## Choice of the thickness of a film with (110) faces for a given density of states near the Fermi level of MnRh (CsCl type)

Calculations with PBEsol in VASP are used to find at which thickness of a film with (110) faces the density of states near the Fermi level of MnRh (CsCl type) comes to 0.93 states/eV per atom, within 0.01 states/eV per atom. Runs are possible only at 4.2, 8.5, 12.7 and 16.9 Å.

The search begins at 12.7 Å, which gives 0.97 states/eV per atom.

Too high. A second run at 16.9 Å is needed to see the trend. It gives 0.94 states/eV per atom.

The result meets the target of 0.93 states/eV per atom within the tolerance. The search ends after two runs.